# Which strain along [11-20] under uniaxial stress gives AlGaIn2O6 (R3) the mean nearest-neighbour distance we want

Using PBEsol in VASP 6.6.1, we look for the strain along [11-20] under uniaxial stress at which AlGaIn2O6 (R3) reaches a mean nearest-neighbour distance of 1.960 Å, allowing 0.001 Å either way. Runs can only be done at the following settings: -3, -1.5, 0, +1.5 and +3 %.

We start at 0 % and get 1.958 Å. So far the result is too low. The physics helps here: stretching a crystal usually moves its atoms apart. Following that, we go to +3 %, which gives 1.962 Å. Drawing a straight line through the last two results puts the target near +1.5 %. We run the closest setting, +1.5 %, and get 1.960 Å. The target of 1.960 Å is met within the tolerance, and the search ends here.